**Maximum zone-centre phonon frequency without LO shift across crystals of four elements: locating a wanted value**

We look for a crystal among 11 crystals of four elements with a maximum zone-centre phonon frequency without LO shift of 762.77 cm⁻¹, to within 20.00 cm⁻¹. Each candidate is calculated separately, using PBE in ABINIT. For each candidate, the bulk modulus is already available from earlier calculations. The values are as follows.

```
candidate           bulk modulus (GPa)
ScAl2GaN4 (Pm)                   169.1
HfTiPb2O6 (Fm-3m)                168.2
CaSc2CO2 (I4/mmm)                115.4
Al3BAs2P2 (Pmm2)                  84.6
NaTi2BiO6 (P4mm)                  62.0
CsRbICl (P4mm)                     8.5
Li6BrClO2 (P4/mmm)                50.7
ScAl2InN4 (P3m1)                 154.6
YSc2InN4 (P2/m)                  174.0
ScSnSe2I (I-4m2)                  36.9
MgZn2SeS2 (P3m1)                  59.8
```

For crystals of four elements, earlier results suggest that the maximum zone-centre phonon frequency without LO shift is mostly higher when the bulk modulus is higher. The choice of candidates follows this trend.

1. Our first calculation, for Al3BAs2P2, gives a maximum zone-centre phonon frequency without LO shift of 590.88 cm⁻¹.
2. Too low, so we choose a higher bulk modulus. The next candidate is CaSc2CO2 (115.4 GPa), which gives 667.76 cm⁻¹.
3. Drawing a straight line through the last two results, we expect the target near a bulk modulus of 153.5 GPa. The closest remaining candidate is ScAl2InN4 at 154.6 GPa, which gives 771.49 cm⁻¹.

Its result is within the tolerance, so the search stops here with this crystal as the answer.